This study identifies, by calculation, the share of Ti replaced by Hf required for the mean nearest-neighbour distance of TiH2 (I4/mmm) to equal 1.893 Å within 0.007 Å. All runs use PBEsol as implemented in Quantum ESPRESSO. The settings considered here are limited to 0, 25, 50, 75 and 100 %.

At 75 %, the first run returns 1.962 Å.

The value so far is above the target. To establish the direction of change, a second run is made at 50 %, returning 1.944 Å.

The last step went the right way but stopped short of the target, so 0 % is tried next, returning 1.895 Å.

Agreement with 1.893 Å is thus achieved within the tolerance, concluding the search after three runs.